# Finding the biaxial strain in the (0001) plane that gives GaN (wurtzite) a target band gap

The question is at which biaxial strain in the (0001) plane the band gap of GaN (wurtzite) reaches 3.273 eV, within 0.009 eV. I answered it with HSE06@PBE calculations in GPAW. All geometries had been relaxed with PBEsol before I ran these calculations. I can only run the calculations at -1, -0.5, 0, +0.5 and +1 %, so the answer has to come from one of those settings.

I started at +1 % and got 3.087 eV. A run at one limit of the range gave a value that is too low. The search can only move inward from there. Next comes +0.5 %, with a result of 3.169 eV. Fitting a straight line to the last two points puts the target near -0.13 %, so I ran the closest available setting, 0 %, and got 3.208 eV. A straight line through the last two runs reaches the target at about -0.83 %. The nearest setting I can use is -1 %, which gives 3.276 eV. That meets the target within the tolerance, after four runs.